**Screening crystals of four elements for a target minimum direct gap**

We search 10 crystals of four elements for a minimum direct gap of 1.025 eV, allowing 0.100 eV. The candidates are calculated one after another with r2SCAN+D3(BJ), using the unnamed code. The volume per atom of the candidates, from earlier calculations, is as follows.

| candidate | volume per atom (Å³) |
|---|---|
| H25C23NO4 (P-1) | 9.239 |
| BiSbTe2S (R3m) | 30.570 |
| Al3Ga2InP6 (P31m) | 20.954 |
| Zn5CdTe5S (P3m1) | 27.561 |
| H4C9N2O (C2/m) | 9.570 |
| KZr2BiO6 (C2/m) | 18.088 |
| ScAl2InN4 (P3m1) | 12.530 |
| BaCaZr2O6 (P4/mmm) | 14.260 |
| Hf2AlPt2Sb (I-42d) | 20.248 |
| GaInSeS2 (Cmc2_1) | 23.332 |

In crystals of four elements, as earlier results show, the minimum direct gap is mostly smaller where the volume per atom is larger. This points to which candidate to take.

The search starts with GaInSeS2, which gives 2.112 eV. Too high. A larger volume per atom should help, so the next candidate is BiSbTe2S, with a volume per atom of 30.570 Å³. It gives 0.354 eV. A linear estimate based on the last two results points to a volume per atom of about 27.807 Å³. We take Zn5CdTe5S, whose volume per atom of 27.561 Å³ is closest among those left, and get 0.749 eV. To summarize the outcome: the wanted crystal should have a volume per atom between 23.332 Å³ and 27.561 Å³, judging by the results and by the rule used throughout. None of the untried candidates lies there, so the search stops without a match. For reference, the closest value is 0.749 eV, found for Zn5CdTe5S.